One candidate at a time, MACE-MPA-0 calculations in MACE 0.3.16 give the volume per atom of 11 crystals of space group P-4m2, with the aim of reaching 10.8 Å³ within 0.9 Å³.

For every candidate, the mean atomic mass is known in advance. The values are as follows.

| candidate | mean atomic mass (u) |
|---|---|
| LiLa2NiSb4 | 103.8 |
| CrMo5Si2 | 73.5 |
| Cs2Ba2Br3Cl3 | 88.7 |
| AlBSb2 | 70.3 |
| AlBP2 | 24.9 |
| MgMnTe2 | 83.6 |
| TiNbSe4 | 76.1 |
| Zr2GeSnO8 | 41.8 |
| GeSnO4 | 42.6 |
| Ni3Cu3Sb2 | 76.3 |
| SiGeSn2 | 84.5 |

For crystals of space group P-4m2, earlier results indicate that the mean atomic mass and the volume per atom tend to rise together: a higher mean atomic mass mostly means a larger volume per atom. The choice of candidates follows this.

The search starts with LiLa2NiSb4, which gives a volume per atom of 25.4 Å³.

The result lies above the target. The next candidate therefore has a lower mean atomic mass: CrMo5Si2, at 73.5 u, which gives 14.5 Å³.

A straight line through the last two results puts the target at a mean atomic mass of about 63.2 u. Of the candidates left, AlBSb2 comes nearest (70.3 u), and it gives 23.8 Å³.

Contrary to the rule of thumb, AlBSb2 lies further from the target, which shows that the mean atomic mass alone does not decide the result. The search goes on. With the value too high, a candidate with a lower mean atomic mass follows. GeSnO4, whose mean atomic mass is 42.6 u, gives 11.1 Å³.

The crystal therefore meets the condition, and no further candidates need to be checked.